Formation energy among crystals of space group P3m1

Which of 11 crystals of space group P3m1 has a formation energy of -0.6288 eV/atom, within 0.0300 eV/atom? The formation energy is calculated with PBE+D3(BJ) in GPAW 26.7.0, one candidate at a time. The following table gives each candidate with its mean nearest-neighbour distance, taken from earlier calculations.

```
candidate    mean nearest-neighbour distance (Å)
MoSnTeO8                                   1.802
MoSeS                                      2.453
Ge4TeSe3S4                                 2.513
PtAsBr                                     2.559
Al4TeSeS2                                  2.440
Bi8Se3S                                    3.000
TaMo2Se3S3                                 2.465
ZnBeS2                                     2.155
NbMo3Te4Se4                                2.622
TiW2MoS8                                   2.407
GaIn3Te2S2                                 2.644
```

Earlier results for crystals of space group P3m1 show that those with a larger mean nearest-neighbour distance mostly have a higher formation energy. This trend guides the choice of candidates. The search begins with TiW2MoS8. Its formation energy is -1.0468 eV/atom. This lies below the target. With its larger mean nearest-neighbour distance of 2.644 Å, GaIn3Te2S2 is calculated next and gives -0.4217 eV/atom. A straight line through the last two results puts the target at a mean nearest-neighbour distance of about 2.565 Å. Of the remaining candidates, PtAsBr comes nearest (2.559 Å) and gives -0.3183 eV/atom. Contrary to the rule of thumb, PtAsBr lies further from the target. The mean nearest-neighbour distance alone does not decide the result, and the search goes on. Being above the target, this calls for a smaller mean nearest-neighbour distance. Al4TeSeS2, at 2.440 Å, gives -0.6428 eV/atom. This crystal satisfies the tolerance and is the one looked for, and the search concludes after four runs.